Tuning the strain normal to the plane of V2O3 (R-3m) by biaxial strain in the (0001) plane

At which biaxial strain in the (0001) plane does V2O3 (R-3m) have a strain normal to the plane of 2.389 %, to within 0.400 %? We address this with PBEsol calculations in VASP 6.6.1. The set of possible settings was limited to -1.6, -0.8, +0.8 and +1.6 %.

A first calculation at -1.6 % returns 4.557 %. The result so far is too high. It is known that a crystal that is stretched in a plane usually gets thinner across it. The next run therefore uses +0.8 %. It gives -1.983 %. Fitting a straight line to the last two runs points to about -0.80 %. We take -0.8 % as the nearest option. The result is 2.171 %. The result is within the tolerance. No further runs are needed.